# Looking through crystals that contain lithium for a given mean nearest-neighbour distance

Among 9 crystals that contain lithium, which one has a mean nearest-neighbour distance of 2.857 Å to within 0.030 Å? We calculate the mean nearest-neighbour distance with PET-OMAD-S in UPET 0.3.1, taking one candidate at a time.

The mean atomic mass of each candidate is already known and is listed in the table below.

\begin{tabular}{lr}
\hline
candidate & mean atomic mass (u) \\
\hline
LiCu2Ge (Heusler) & 52 \\
Li4Au2GePb (R3m) & 88 \\
Li4HCl3 (Pm-3m) & 17 \\
LiMg2Hg (Heusler) & 64 \\
LiAuB2C2 (Imm2) & 42 \\
BaNaCa5LiN2 (Amm2) & 40 \\
LiCd (Fd-3m) & 60 \\
LiCu3 (Cu3Au type) & 49 \\
NaLi2Rh3O6 (C2/m) & 37 \\
\hline
\end{tabular}

The search is guided by a trend seen in earlier results for crystals that contain lithium, namely that those with a higher mean atomic mass mostly also have a larger mean nearest-neighbour distance.

For LiCu3, the first candidate, the calculation yields 2.527 Å. We are below the target, so a crystal with a higher mean atomic mass comes next. For LiMg2Hg, with 64 u, the value is 2.903 Å. If the value changed linearly with the mean atomic mass, the target would lie at about 62 u. Of the candidates still open, LiCd (60 u) is the closest, and it gives 2.858 Å. This is close enough to the target of 2.857 Å, so this is the crystal we set out to find.